This search goes through 12 crystals that contain germanium one at a time, calculating the minimum direct gap with PBEsol in GPAW, until one reaches 2.58 eV within 0.10 eV. The table below gives the formation energy of every candidate, taken from earlier calculations.

```
candidate	formation energy (eV/atom)
Rb3LiGe4 (Pnma)	-0.2487
SiGe (wurtzite)	0.0372
K3LiGe4 (Pnma)	-0.2546
Ge2SnCO8 (Cmm2)	-1.1889
ZrSi2GeO8 (C2/m)	-2.5428
Si3GeO8 (P3m1)	-2.4154
Zr2GeO6 (Immm)	-2.6505
Si7Ge5 (Pmm2)	0.0234
SiGeAs2O (P2_1)	-0.5213
Hf3GeO8 (Amm2)	-2.9598
In2Cd3GeO8 (Cm)	-1.3742
SiGe4SnN8 (Pm)	-0.1956
```

As a guide: in earlier results for crystals that contain germanium, a higher formation energy usually came with a smaller minimum direct gap.

The first candidate is K3LiGe4, and its minimum direct gap comes out as 1.13 eV. That is too low, so a crystal with a lower formation energy is next: In2Cd3GeO8, whose formation energy is -1.3742 eV/atom. It gives 0.49 eV. In2Cd3GeO8 went the wrong way, contrary to the rule of thumb. Clearly formation energy does not settle the matter on its own, and we carry on. As the result is below the target, the next candidate should have a lower formation energy. Zr2GeO6, at -2.6505 eV/atom, comes out at 1.00 eV. Too low. Moving to a lower formation energy, we try Hf3GeO8 (-2.9598 eV/atom), which gives 2.52 eV. This crystal meets the target of 2.58 eV, so no further candidates need checking.